Finding a match for a specified Sommerfeld coefficient among crystals of four elements

The goal was to identify which of 8 crystals of four elements has a Sommerfeld coefficient of 3.21 mJ/(K²·mol of atoms) to within 0.20 mJ/(K²·mol of atoms). For this purpose, the Sommerfeld coefficient was calculated with PBEsol+DMFT in w2dynamics 1.1.5 on the bands of Quantum ESPRESSO 7.5, one candidate after another. The structures entering the calculations were taken from an earlier relaxation with r2SCAN+D3(BJ). The calculations assume a paramagnet at 600 K.

Earlier calculations provide the quasiparticle mass enhancement for each candidate, and these values are collected in the following table.

```
candidate           mass enhancement
ZrHfV2Se8 (C2/m)               1.943
NbW2MoS8 (Pmm2)                1.089
Zr2TiVS8 (P-3m1)               1.848
Hf2VTe2S4 (C2/m)               2.955
V2WSe4S2 (P3m1)                1.566
NbPt2Te3Se3 (P3m1)             1.193
TiMoSe2S2 (P3m1)               1.097
TiWSe2S2 (P3m1)                1.079
```

The choice of candidates was guided by earlier results for crystals of four elements, in which a larger quasiparticle mass enhancement mostly goes together with a larger Sommerfeld coefficient.

1. We began with NbW2MoS8, for which the calculation yields 0.56 mJ/(K²·mol of atoms).
2. This is below the target, so we turned to a crystal with a larger quasiparticle mass enhancement, namely ZrHfV2Se8 (1.943), which gives 4.74 mJ/(K²·mol of atoms).
3. A straight line through the last two results puts the target at a quasiparticle mass enhancement of about 1.630. Of those left, V2WSe4S2 comes nearest (1.566), and it gives 3.10 mJ/(K²·mol of atoms).

Its value matches the target of 3.21 mJ/(K²·mol of atoms) within the tolerance, so this is the crystal that was sought.